Searching among point defects in crystals that contain silicon for a chosen maximum gap near the Fermi level

The aim is to find which of 11 point defects in crystals that contain silicon has a maximum gap near the Fermi level of 4.081 eV, within 0.100 eV. The maximum gap near the Fermi level is calculated for one candidate at a time, with PBEsol in Quantum ESPRESSO 7.5.

The table below lists the distance to the site's neighbours for each candidate. The values come from earlier calculations.

| candidate | crystal structure | defect | mean distance to neighbours (Å) |
|---|---|---|---|
| Si3GeO8 | Immm | Al-doped, cell of 36 atoms | 1.865 |
| Si2PbC3 | P3m1 | Ga-doped, cell of 36 atoms | 2.068 |
| Si2GeO6 | C2 | 4.17% N | 1.770 |
| SiGe5N8 | I-4 | 6.25% S | 2.259 |
| SiC | P6_3mc | 25% B | 1.908 |
| ZrHfSi2O8 | I-4m2 | Ga-doped, cell of 36 atoms | 1.797 |
| SrCaSi | Pnma | 25% As | 3.263 |
| SiBi12O20 | I23 | N-doped, cell of 33 atoms | 2.246 |
| Si2GeN4 | P2_1/m | S-doped, cell of 28 atoms | 2.200 |
| TiSiN2O | Cc | 16.7% Cl | 2.291 |
| SiO2 | Ima2 | 4.17% N | 1.699 |

Within point defects in crystals that contain silicon, earlier results show a trend. Those whose distance to the site's neighbours is larger mostly have a maximum gap near the Fermi level that is smaller. This trend guides which candidate is taken next.

The first candidate, SiGe5N8 with 6.25% S, gives 1.235 eV. A result that is too low calls for a smaller distance to the site's neighbours. The candidate SiO2 with 4.17% N has 1.699 Å. It yields 4.054 eV. With this result, the target of 4.081 eV is met within the tolerance. The crystal sought has thus been found.